The target is a density of 5.161 g/cm³ for Zn2Al3InO8 (R-3m), with a tolerance of 0.020 g/cm³. The pressure is varied, and each setting is calculated with PBE in SIESTA 5.4.2. Only the values 0, 4, 8 and 12 GPa can be sampled in the calculations.

The starting point is 8 GPa. It gives 5.272 g/cm³.

The value so far is too high. We know that pressure raises the density. The next run therefore used 4 GPa. It gave 5.163 g/cm³.

This value is close enough to the target. The search is complete after two runs.